### Screening crystals of space group P-43m for a target density

To identify which of 13 crystals of space group P-43m has a density of 6.03 g/cm³, within 0.10 g/cm³, candidates are calculated singly with optB86b-vdW in VASP 6.6.1. Each candidate is listed below with its mean atomic mass, which is already known.

```
candidate	mean atomic mass (u)
MgCd3Se4	85
Al4As3N	43
Mo3SiC4	45
ZnCd3Se4	90
KMnCu3S4	46
Al4PN3	23
KVCu3S4	45
In4As3N	87
ScAl3N4	23
Sc3AlN4	27
In4PN3	67
Cd3HgSe4	107
Ga4As3N	65
```

The choice of candidates follows a trend seen in earlier results for crystals of space group P-43m, where a higher mean atomic mass mostly goes with a higher density. The first candidate is MgCd3Se4, with a calculated density of 4.96 g/cm³. Too low. Moving to a higher mean atomic mass, the next candidate is ZnCd3Se4 (90 u), with a result of 5.44 g/cm³. The result is too low. The next candidate, Cd3HgSe4, has a higher mean atomic mass (107 u) and gives 6.06 g/cm³. This matches the target within the tolerance, so this crystal is the one sought.